We search 11 crystals of space group C2 for one with a band gap of 1.010 eV to within 0.200 eV. Candidates are calculated one after another using HSE06 in VASP 6.6.1. Prior to these calculations, the structures were relaxed with PBE. Each candidate's mean atomic mass is available beforehand and is shown below.

```
candidate     mean atomic mass (u)
In2Cu2TeSe2S                  84.3
Na2BiSbO4                     55.1
ZnAl2P2I2                     62.2
Ti2GeO6                       29.4
Li4ZrPbO6                     35.2
Li2TaNbO6                     38.4
LuScSi2O7                     35.3
In2CuAgSe2S2                  77.9
Pb4Te2SeS                    149.4
TaNbP2                        84.0
MgSc6HfO12                    33.2
```

In crystals of space group C2, as earlier results show, those with a higher mean atomic mass mostly have a smaller band gap. The search is directed accordingly.

The first candidate is Li4ZrPbO6, with a band gap of 3.784 eV. Because this is too high, the search moves to In2CuAgSe2S2, a crystal with a higher mean atomic mass of 77.9 u. Its result is 0.907 eV. This crystal is therefore the one that was sought, and the search ends after two runs.